Locating a crystal with a set band gap among crystals that contain magnesium

Among 11 crystals that contain magnesium, one with a band gap of 2.7 eV (tolerance 0.1 eV) is sought. Candidates are calculated one by one using PBE0 in VASP 6.6.1. Structures used here come from an earlier relaxation with r2SCAN. For guidance, the mean atomic mass of each candidate is known and tabulated here.

| candidate | structure | mean atomic mass (u) |
|---|---|---|
| MgSn2PbTe4 | P2/m | 122.4 |
| MgHgSe2 | R3m | 95.7 |
| Mg2BeCd2HgS6 | Pm | 56.3 |
| Li2MgSnSe3S | Pc | 53.2 |
| KMgBi | P4/nmm | 90.8 |
| MgSnO3 | P4mm | 38.2 |
| MgZn2CdO4 | Amm2 | 41.4 |
| MgSn2PbTe4 | Imma | 122.4 |
| Mg2Si | antifluorite | 25.6 |
| Sr2MgWO6 | P4/mcc | 47.9 |
| MgHgTeSe | Pmm2 | 107.9 |

For crystals that contain magnesium, earlier results link a higher mean atomic mass to a mostly smaller band gap. The next candidate is chosen on that basis. The search begins with MgSn2PbTe4 (P2/m), for which the result is 0.8 eV. Below target. The next candidate, Mg2BeCd2HgS6, has a lower mean atomic mass of 56.3 u and returns 3.4 eV. This is too high, so a crystal with a higher mean atomic mass is next: KMgBi, with 90.8 u. It gives 1.6 eV. Search stopped. Judging by the results and the rule that guided the search, the mean atomic mass of the wanted crystal should lie between 56.3 u and 90.8 u. None of the candidates left untried has a mean atomic mass in that range. The closest result came from Mg2BeCd2HgS6, at 3.4 eV. In total, three runs were made.